The aim is to find the strain along [1-100] under uniaxial stress that gives Zn8Se3S5 (P3m1) a mean nearest-neighbour distance of 2.3828 Å, to within 0.0006 Å. Runs with PET-OMat-S in UPET settle the question. Runs are available only at the following settings: -2, -1, 0, +1 and +2 %.

The first calculation is done at 0 % and comes out at 2.3847 Å.

So far the result is too high. It is known that stretching a crystal usually moves its atoms apart, which points the search toward -1 %. That run gives 2.3817 Å.

The search ends without a match. Settings -1 % and 0 % are neighbours, and the target of 2.3828 Å falls between their results, yet both miss the tolerance. The nearer one is -1 %, which gives 2.3817 Å. Drawing a straight line between the two results puts 2.3828 Å at roughly -0.6 %.